# Adjusting biaxial strain in the (001) plane to reach a target band gap in SiGeO4 (Cmmm)

The question is at which biaxial strain in the (001) plane the band gap of SiGeO4 (Cmmm) reaches 5.175 eV, within 0.020 eV. Calculations with G0W0@PBE in VASP are used to answer it. The geometries were not relaxed in these calculations but taken from an earlier relaxation with PBE. The accessible settings are limited to -1.5, -0.75, 0, +0.75 and +1.5 %, and the answer is therefore confined to these values.

At 0 %, the result was 4.937 eV. As the value is too low and the direction is not yet known, a second point was calculated at -1.5 %. The result was 5.187 eV. The target is thus met within the tolerance, and the search concludes. Exactly 5.175 eV would correspond to approximately -1.428 %, by interpolation between the runs.